Sequential PET-OMat-S calculations in UPET are used to identify, among 15 crystals of space group R3m that contain nitrogen, a crystal with an elastic constant C44 of 68.1 GPa within 6.0 GPa. Earlier calculations give the formation energy of each candidate:

| candidate | formation energy (eV/atom) |
|---|---|
| HfTi3C3N | −1.14 |
| TaMoN | −0.50 |
| TiMoCN | −0.76 |
| YSc3AlN5 | −1.70 |
| HfTa2Nb2N5 | −1.10 |
| Ga7P5N2 | −0.27 |
| Hf2Ti2N3 | −1.48 |
| Zr2Ti2VN5 | −1.59 |
| Al4Ga3As2N5 | −0.79 |
| Zr2Ti2CN3 | −1.55 |
| Hf6TaC4N3 | −1.25 |
| ZrTiSiN | −1.09 |
| TiNb3C2N2 | −0.92 |
| ScAl2InN4 | −0.93 |
| Al2PN | −0.70 |

Earlier results for crystals of space group R3m that contain nitrogen show that a higher formation energy mostly accompanies a lower elastic constant C44. This trend guides the choice of candidates.

The first calculation, for Zr2Ti2VN5, yields 166.2 GPa. Since the result is too high, the next candidate has a higher formation energy. TiNb3C2N2, with −0.92 eV/atom, gives 141.7 GPa. This is above the target, so the next candidate has a higher formation energy: Ga7P5N2, with a formation energy of −0.27 eV/atom. It gives 46.0 GPa. A linear estimate in formation energy gives about −0.42 eV/atom. The best match left is TaMoN (−0.50 eV/atom), with 66.6 GPa. This crystal meets the criterion. The search ends after four runs.